The question was at which biaxial strain in the (001) plane the mean nearest-neighbour distance of Ge4SN4O (Cm) reached 1.8552 Å, within 0.0004 Å. I answered it with calculations using MACE-MPA-0 in MACE 0.3.16. Runs were possible at -3, -2, -1 and 0 % and at no other settings.

The first run, at 0 %, gave 1.8637 Å.

With the result too high, I used the fact that stretching a crystal usually moves its atoms apart to pick the side of the next step. -1 % gave 1.8603 Å.

The result had moved toward the target without reaching it, so I pushed on to -2 % and got 1.8575 Å.

From a linear estimate based on the last two runs, the target lay at about -2.8 %. I used -3 %, the nearest setting available, and got 1.8549 Å.

Since that was close enough to 1.8552 Å, no further runs were needed.